The question was which of 9 crystals that contain sulfur had a mean nearest-neighbour distance of 2.481 Å, within 0.010 Å. I calculated the mean nearest-neighbour distance for one candidate at a time with r2SCAN in the unnamed code.

The table below gives the known mean atomic mass of each candidate.

```
candidate     structure  mean atomic mass (u)
ZnCu2GeS4           I-4                 49.17
GaCdCuS3             Cm                 56.98
CuSbS2             Pnma                 62.36
Na2LiTaSe3S          Cm                 62.86
Cd5TeSe2S2        I-4m2                 91.17
Ca2CdHgS4          P3m1                 65.17
Mg4ZnHgSe2S4         Cm                 54.11
Cd2Pb2TeS3          R3m                107.88
Zr3S               R-3c                 76.43
```

In earlier results for crystals that contain sulfur, the mean nearest-neighbour distance was mostly larger when the mean atomic mass was higher, which I used to pick the next candidate.

First I calculated Ca2CdHgS4. Its mean nearest-neighbour distance was 2.597 Å. Too high, so I moved to a lower mean atomic mass and tried ZnCu2GeS4, whose mean atomic mass is 49.17 u. The result was 2.274 Å. From a linear estimate based on the last two results, the target corresponded to a mean atomic mass of roughly 59.42 u. The closest remaining candidate was GaCdCuS3, at 56.98 u, which gave 2.314 Å. Too low, so I moved to a higher mean atomic mass and tried Na2LiTaSe3S, whose mean atomic mass is 62.86 u. The result was 2.484 Å. That was within the tolerance of the target, so this crystal was the one I was looking for.